For In5As4P (Cm), the distance to the site's neighbours depends on the share of In replaced by Zn. Using r2SCAN in VASP, we search for the share of In replaced by Zn that gives 2.5280 Å, within 0.0300 Å. Consider only 0, 6.67, 10 and 20 %, since runs at any other setting are not possible here.

We begin at 0 % and obtain 2.6140 Å. At the outermost setting the value is too high. The remaining candidates all lie on one side, and the next is 10 %. This run gives 2.4478 Å. A straight line through the last two runs reaches the target at about 5.2 %. The nearest available setting is 6.67 %, which gives 2.4502 Å. Result. Between 0 % and 6.67 % there is no further setting, and the target 2.5280 Å lies between their results. Neither is within the tolerance. The best available choice is 6.67 %, which gives 2.4502 Å. Interpolating linearly, the target corresponds to about 3.5 %.